The biaxial strain in the (001) plane at which the mean nearest-neighbour distance of NbVO4 (I-4m2) comes to 1.975 Å, within 0.001 Å, is sought. Calculations were performed with PBEsol in VASP 6.6.1. No settings other than -1, -0.5, 0, +0.5 and +1 % were considered in the calculations.

First, a run at 0 % is performed, giving 1.969 Å.

The next run used +0.5 %, which gave 1.975 Å. This setting was chosen on the side indicated by physics, since stretching a crystal usually moves its atoms apart and the preceding value was too low.

The target 1.975 Å is thereby reached within the tolerance, and no further runs were made.